## What share of Cd replaced by Mn gives CdTe (zinc blende) the mean nearest-neighbour distance we want?

The question here is which share of Cd replaced by Mn brings the mean nearest-neighbour distance of CdTe (zinc blende) to 2.773 Å, within 0.002 Å. We answer it with r2SCAN calculations in the unnamed plane-wave code. Runs are possible at 0, 25, 50, 75 and 100 %, and at no other settings.

To begin with, a run at 0 % gives 2.840 Å. The opening run sat at one end of the range of settings, and its value was too high. With only one direction left to explore, we move to 25 %, which produces 2.781 Å.

That step went the right way but not far enough, so the next run is at 50 %, further on. It gives 2.773 Å. This meets the target of 2.773 Å within the tolerance, so no further runs are needed. In all, the search took three runs.

The following table gathers the runs from start to finish, in the order they were made.

```
share replaced (%)  mean nearest-neighbour distance (Å)
0                                                 2.840
25                                                2.781
50                                                2.773
```